Locating the pressure at which BAs (zinc blende) reached the desired volume per atom

The search concerned BAs (zinc blende): at which pressure would its volume per atom be 13.48 Å³, within 0.04 Å³? It was carried out with r2SCAN in GPAW 26.7.0. No settings other than 0, 2.5, 5 and 10 GPa could be used for the runs.

A first run was made at 10 GPa. It gave 12.88 Å³. So far the result had been too low. It is known that pressure lowers the volume per atom. The search therefore moved to 2.5 GPa, and this gave 13.46 Å³. Since the value was within the tolerance, the search concluded, having required two runs in all.